# Bulk modulus among crystals of space group P-4m2 that contain nitrogen

Using PBE in VASP, we calculate the bulk modulus of 10 crystals of space group P-4m2 that contain nitrogen one by one until we find a bulk modulus of 51.35 GPa within 4.00 GPa.

The mean nearest-neighbour distance of every candidate is already known from previous calculations. The values are collected here:

```
candidate	mean nearest-neighbour distance (Å)
In2AsN	2.36
ScInN2	2.13
GaInN2	2.04
YInN2	2.23
GaAlN2	1.92
B2AsN	1.79
RbScZnN2	2.32
CdSnN2	2.15
Al2AsN	2.10
YGaN2	2.09
```

What we know from crystals of space group P-4m2 that contain nitrogen is that a larger mean nearest-neighbour distance tends to come with a lower bulk modulus. The choice of candidates follows from this.

Our first candidate, Al2AsN, gives 105.39 GPa. The value exceeds the target. Next is RbScZnN2, with a larger mean nearest-neighbour distance, namely 2.32 Å. The calculation gives 52.33 GPa. So this is the crystal we were looking for.